**Which of the crystals with the cubic perovskite structure had the wanted minimum direct gap**

To find which of 10 crystals with the cubic perovskite structure reached a minimum direct gap of 5.393 eV, within 0.080 eV, candidates were calculated singly with revPBE in FLEUR. The structures used here had first been relaxed with PBEsol.

Each candidate's mean atomic mass was already available and is listed below.

| candidate | mean atomic mass (u) |
|---|---|
| SrZrO3 | 45.37 |
| BaSnO3 | 60.81 |
| SnPbO3 | 74.78 |
| PbZrO3 | 69.28 |
| HfPbO3 | 86.74 |
| RbZnF3 | 41.57 |
| CsPbBr3 | 115.96 |
| BaZrO3 | 55.31 |
| PbTiO3 | 60.61 |
| KTaO3 | 53.61 |

Earlier results for crystals with the cubic perovskite structure showed that those with a higher mean atomic mass mostly had a smaller minimum direct gap, and this guided the choice.

The search began with SrZrO3, which gave 3.688 eV. That was too low, so the next candidate had a lower mean atomic mass: RbZnF3, with 41.57 u. It gave 5.436 eV. The match was close enough to 5.393 eV, and the search among the crystals ended with this one.